SrCaTi2O6 (I-42m): finding the biaxial strain in the (001) plane for a given strain normal to the plane

Which biaxial strain in the (001) plane gives SrCaTi2O6 (I-42m) a strain normal to the plane of -1.4 %, within 0.2 %? Runs with rigid-ion Morse in LAMMPS 22 Jul 2025 settle this. Only -1.6, -0.8, +0.8 and +1.6 % may be used as settings for the runs.

A first calculation at +0.8 % yields -0.7 %. The current result is too high. Given that a crystal that is stretched in a plane usually gets thinner across it, +1.6 % is the sensible next choice, and it yields -1.4 %. This falls within the tolerance, which ends the search.